### Screening of crystals that contain germanium for a set Young's modulus

MACE-MPA-0 calculations in MACE are run one candidate at a time to find which of 11 crystals that contain germanium has a Young's modulus of 97 GPa, within 7 GPa.

Each candidate's volume per atom, known from earlier calculations, is given in the following table.

| candidate | structure | volume per atom (Å³) |
|---|---|---|
| HfCoSiGe | Pm | 15.8 |
| CoNiSi2Ge2 | R3m | 14.4 |
| ZnCu2GeTe4 | Aem2 | 28.4 |
| Ge4SnPb3 | Pmm2 | 31.2 |
| Fe2SiGe | Pmn2_1 | 12.6 |
| SiGeSO3 | P1 | 17.5 |
| RuGe2 | Cmce | 16.7 |
| Nb4Co4SiGe3 | P-43m | 15.6 |
| HfGe2SnO8 | C222 | 12.6 |
| ZrSi5Ge2C4 | R3 | 14.0 |
| BaSi3GeO9 | P-6c2 | 13.4 |

The choice is guided by earlier results for crystals that contain germanium: those with a larger volume per atom mostly have a lower Young's modulus.

The search begins with Ge4SnPb3, which gives 34 GPa. ZnCu2GeTe4 follows, as its volume per atom of 28.4 Å³ is smaller and the last result was too low. The result is 46 GPa. The last two results, joined by a straight line, suggest a volume per atom near 16.5 Å³. Next is RuGe2 (16.7 Å³), the closest remaining, with 98 GPa. That value lies within the tolerance, and the search among crystals ends here after three runs.